The biaxial strain in the (100) plane that brings Ga2SbAs (P-4m2) to the wanted density

For Ga2SbAs (P-4m2), I look for the biaxial strain in the (100) plane at which the density comes to 4.946 g/cm³, within 0.008 g/cm³, using PW91 in SIESTA. I can run the calculations at 0, +0.75, +1.5 and +2.25 % and at no other settings.

I start at 0 % and get 5.112 g/cm³. The value so far is too high. Since stretching a crystal usually lowers its density, I move to +1.5 %, which gives 5.003 g/cm³. Going by a straight line through the last two points, the target lies at about +2.28 %. So I take +2.25 %, the nearest setting, which gives 4.944 g/cm³. That is within the tolerance, and the search stops here.